# Screening crystals that contain yttrium for a target band gap

The question is which of 16 crystals that contain yttrium has a band gap of 3.3 eV, within 0.1 eV. The band gap is calculated for one candidate at a time with r2SCAN in GPAW. The following table gives the mean atomic mass of each candidate, which is already known.

```
candidate             mean atomic mass (u)
YSe (zinc blende)                     83.9
YAlN2 (P4/nmm)                        36.0
Y3Al2 (P4_2/mnm)                      64.1
YWO4 (Cmmm)                           56.1
Y3ZnAg2 (P-3m1)                       91.3
LaYMgO4 (I4mm)                        45.2
YNiC2 (Amm2)                          42.9
YNbSi2O8 (I-4m2)                      30.5
YAl5N6 (P4/mmm)                       25.7
K2NaYF6 (Fm-3m)                       30.4
Lu2Y2S5O (C2)                         70.4
YRu3Si2 (P6/mmm)                      74.7
YInO3 (Pm)                            50.3
YPtSb (half-Heusler)                 135.2
Lu2Y2S3O3 (C2)                        67.2
YAgGe (P-62m)                         89.8
```

Guiding the choice is a trend seen in earlier results for crystals that contain yttrium, where a higher mean atomic mass mostly goes with a smaller band gap.

1. Starting with YPtSb, the calculation gives 0.5 eV.
2. With the result too low, Y3ZnAg2 is chosen for its lower mean atomic mass of 91.3 u. It yields 0.0 eV.
3. Against the rule of thumb, Y3ZnAg2 takes the result further from the target. The mean atomic mass alone does not decide, and the search goes on. Since the result is below the target, the next candidate has a lower mean atomic mass. The choice is LaYMgO4 (45.2 u), which gives 3.2 eV.

Thus the crystal being looked for is found after three runs.